Which of 9 crystals that contain aluminium has a formation energy of -0.324 eV/atom, within 0.060 eV/atom? The formation energy is calculated for one candidate at a time, with vdW-DF-cx in SIESTA 5.4.2.

Known mean nearest-neighbour distances from earlier calculations, listed by candidate:

```
candidate            mean nearest-neighbour distance (Å)
AlCu6Sn (Pmm2)                                    2.5653
AlInO2 (P4/mmm)                                   2.0763
Al2CuAgO4 (P-6m2)                                 1.9275
AlAgNCl (R3m)                                     2.0861
ZnAl2S4 (spinel)                                  2.3616
Zr10AlIn6Sn (P-31m)                               2.8990
CaAl2 (P6/mmm)                                    2.8539
YAl3N4 (Cmmm)                                     2.0952
Al2CuS4 (R3m)                                     2.2937
```

Known trend for crystals that contain aluminium: mean nearest-neighbour distance and formation energy mostly rise together. The choice of candidates follows this. First: ZnAl2S4. Result: -1.311 eV/atom. That is too low. Next comes a crystal with a larger mean nearest-neighbour distance: Zr10AlIn6Sn, at 2.8990 Å. It gives -0.357 eV/atom. This is the crystal that was looked for. The search ends here.